To find the share of Sn replaced by Zr at which SnS2 (P6_3mc) attains a density of 4.23 g/cm³, within 0.03 g/cm³, we performed a series of rev-vdW-DF2 calculations with VASP. Since runs are possible only at 0, 25, 50, 75 and 100 %, the answer is restricted to these values.

The search started from 50 %, which gives a value of 4.06 g/cm³.

This value is too low, and since a single run does not show in which direction to proceed, a second calculation was performed at 25 %, giving 4.22 g/cm³.

This is close enough to the target of 4.23 g/cm³ to fall within the tolerance, which ended the search.